Finding the biaxial strain in the (0001) plane at which AlGaIn6N8 (P3m1) attains a chosen volume per atom

Using PBEsol in VASP, I searched for the biaxial strain in the (0001) plane at which the calculated volume per atom of AlGaIn6N8 (P3m1) equals 14.199 Å³ to within 0.030 Å³. Calculations can be carried out only at the following settings: -1.2, 0, +1.2 and +2.4 %.

I began at -1.2 % and obtained 13.987 Å³. It is known that stretching a crystal usually gives it more volume. As my value so far was too low, I moved to 0 %, where the calculation gave 14.210 Å³. This lies within the tolerance around the target of 14.199 Å³, so I ended the search after two runs.